**Crystals of the CsCl type screened for a prescribed density of states near the Fermi level**

A density of states near the Fermi level of 0.212 states/eV per atom, within 0.030 states/eV per atom, is the target of this search among 8 crystals of the CsCl type. For each candidate, the density of states near the Fermi level is obtained from a separate r2SCAN calculation in the unnamed plane-wave code. These calculations were performed on structures that had already been relaxed at the PBEsol level. Known values of the mean atomic mass for the candidates are collected in the table below.

| candidate | mean atomic mass (u) |
|---|---|
| CoPt | 127.01 |
| CoRu | 80.00 |
| InGe | 93.72 |
| TiAl | 37.42 |
| TiMo | 71.91 |
| TiGa | 58.80 |
| ScPt | 120.02 |
| ZnAu | 131.18 |

The choice of candidates is guided by earlier results for crystals of the CsCl type, in which a higher mean atomic mass mostly goes with a lower density of states near the Fermi level.

The first candidate is TiMo, for which a density of states near the Fermi level of 1.643 states/eV per atom is obtained. A higher mean atomic mass is sought in the next candidate because the last result lies above the target. This leads to ZnAu, with 131.18 u, which gives 0.222 states/eV per atom. The search ends here, since this crystal reaches the target of 0.212 states/eV per atom within the tolerance after two runs.